Finding the strain along [100] under uniaxial stress that gives SiGeSn (Imm2) a chosen mean nearest-neighbour distance

We want the strain along [100] under uniaxial stress at which SiGeSn (Imm2) has a mean nearest-neighbour distance of 2.5450 Å, within 0.0008 Å. To find it, runs are made with PBE in CP2K. A run may be requested at 0, +1, +2 and +3 %, but not at any other setting.

The search starts at 0 %. The result there is 2.5285 Å. As things stand the result is too low. We know that stretching a crystal usually moves its atoms apart, and this points towards +1 %. That setting gives 2.5337 Å. The last two points, joined by a straight line, reach the target at about +3.2 %. The closest available setting, +3 %, gives 2.5446 Å. This meets the target. The setting sought is +3 %, where the value is 2.5446 Å, and three runs were needed to find it.